Calculations with LDA in Quantum ESPRESSO locate the biaxial strain in the (110) plane at which the volume per atom of BaCaTi2O6 (P4/mmm) comes to 11.481 Å³, accepting a deviation of 0.040 Å³. We compute this quantity only at -2.4, -1.2, 0, +1.2 and +2.4 %.

At -2.4 %, the calculation yields 11.277 Å³.

Because stretching a crystal usually gives it more volume and the present value is too low, we choose -1.2 % as the next setting. It gives 11.464 Å³. With this value inside the tolerance around the target of 11.481 Å³, the search concludes.